The question here is at which biaxial strain in the (010) plane the strain normal to the plane of Ni3Mo (Pmmn) reaches 2.33 %, within 0.20 %, and we answer it with PBEsol calculations in VASP. Keep in mind, though, that runs are possible at -2.4, -1.2, +1.2 and +2.4 % and nowhere in between.

The first run is at +2.4 %, and it comes out at -1.56 %.

What we have so far is too low. Physics helps here: a crystal that is stretched in a plane usually gets thinner across it. Following that, the next setting is +1.2 %, and it gives -0.83 %.

Right direction, not enough distance, so we push on to -2.4 %, which gives 2.25 %.

That is close enough, and with three runs made the search is finished.